# Reaching a chosen minimum optical phonon frequency in MoS2 (single layer) by adjusting biaxial strain in its plane

At which biaxial strain in its plane does the minimum optical phonon frequency of MoS2 (single layer) reach 281.72 cm⁻¹, within 0.50 cm⁻¹? To answer this, calculations with PBEsol in GPAW are run at several settings. In answering it, we can draw only on calculations at -1.2, 0, +1.2 and +2.4 %, the settings at which runs are possible.

A first calculation at 0 % returns 284.88 cm⁻¹. The result is too high, but a single run leaves the direction open. A second calculation at +1.2 % gives 281.66 cm⁻¹. The result is close enough to the target value of 281.72 cm⁻¹ to fall within the tolerance, and the search is complete after two runs.